**Finding the pressure that gives BeTe (zinc blende) the lattice parameter a we want**

The question here is at which pressure the lattice parameter a of BeTe (zinc blende) reaches 5.5708 Å, within 0.0100 Å. We'll answer it with PBEsol calculations in Quantum ESPRESSO 7.5. Keep in mind that the choices are 0, 2, 4 and 6 GPa. We can't do a run at any other setting.

First try: 0 GPa, which gives 5.6073 Å.
The value so far is too high, and we know that pressure usually shortens the lattice parameters. That points us to 2 GPa, which gives 5.5501 Å.
So the search ends without a match. The settings 0 GPa and 2 GPa sit next to each other and bracket 5.5708 Å, yet both miss the tolerance. The best we have is 2 GPa with 5.5501 Å, and interpolating linearly puts the target at roughly 1.3 GPa.